Search over biaxial strain in the (0001) plane for MgZnO2 (P-6m2): the density should come to 4.407 g/cm³ within 0.006 g/cm³. Calculations: CHGNet 0.3.0, the chgnet package. Only the settings -3, -2, -1 and 0 % are open for runs.

Initial setting -3 % gives 4.484 g/cm³. The last result is too high, and stretching a crystal usually lowers its density. The next run therefore uses -1 % and gives 4.408 g/cm³. That lies close enough to the target of 4.407 g/cm³, and the search stops here after two runs.